The question considered is which of 9 crystals of two elements reaches an elastic constant C11 of 82 GPa, with a tolerance of 8 GPa. The elastic constant C11 is computed candidate by candidate, with PET-MAD-S 1.6 in UPET 0.3.1. Each candidate's mean nearest-neighbour distance has already been calculated. The values are given in the table below.

```
candidate             mean nearest-neighbour distance (Å)
Ge7Sn (P3m1)                                         2.49
Si2Ge (P-3m1)                                        2.37
GaNi (CsCl type)                                     2.49
PbC5 (P3m1)                                          1.68
ZrHg3 (Cu3Au type)                                   3.13
AuGe2 (fluorite)                                     2.71
Sn4Pb (I-4m2)                                        2.87
Ag2Pb (antifluorite)                                 2.90
NbO2 (rutile)                                        2.01
```

The search draws on a tendency seen in earlier results for crystals of two elements, where those with a larger mean nearest-neighbour distance mostly have a lower elastic constant C11. The first calculation, for PbC5, yields 527 GPa. To bring the result down, a crystal with a larger mean nearest-neighbour distance is chosen, namely ZrHg3 at 3.13 Å, and it yields 76 GPa. The search therefore ends with this crystal, having required two runs in total.